**Finding the biaxial strain in the (010) plane that gives CdSnO3 (C2/m) a chosen mean nearest-neighbour distance**

Our target is a mean nearest-neighbour distance of 2.040 Å for CdSnO3 (C2/m), within 0.001 Å. We vary the biaxial strain in the (010) plane and calculate each setting with LDA in CP2K. The answer has to come from a fixed set of settings, because runs are possible only at -1, 0, +1 and +2 %.

At 0 %, our first run yields 2.025 Å. The last value is too low, and stretching a crystal usually moves its atoms apart. So we step to +1 %, where the calculation returns 2.032 Å. A straight line through the last two runs reaches the target at about +2.1 %. The nearest available setting is +2 %, which gives 2.040 Å. The run at +2 % yields 2.040 Å and so meets the target of 2.040 Å.